Which of 9 crystals that contain lanthanum has a density of states near the Fermi level of 0.502 states/eV per atom, within 0.020 states/eV per atom? I worked through them one at a time with r2SCAN calculations in VASP 6.6.1.

Earlier calculations give the volume per atom of each candidate, listed in the table below.

```
candidate  structure  volume per atom (Å³)
Sr2LaHfO6      Fm-3m                16.249
LaGa2Co         Cmcm                19.563
LaPd2Ge2      I4/mmm                19.463
LaNi2B2C      I4/mmm                11.625
LaPd5         P6/mmm                18.472
LaRh3B2       P6/mmm                13.660
LaY              R3m                35.198
CaLaNi2S6      Fm-3m                18.619
LaTe       CsCl type                30.684
```

Earlier results for crystals that contain lanthanum suggest that the density of states near the Fermi level is mostly higher when the volume per atom is larger. That guided my choice. First I calculated LaTe and got 0.994 states/eV per atom. This is too high, so a crystal with a smaller volume per atom is next: LaPd2Ge2, with 19.463 Å³. It gives 0.507 states/eV per atom. So this crystal is the answer, after two runs.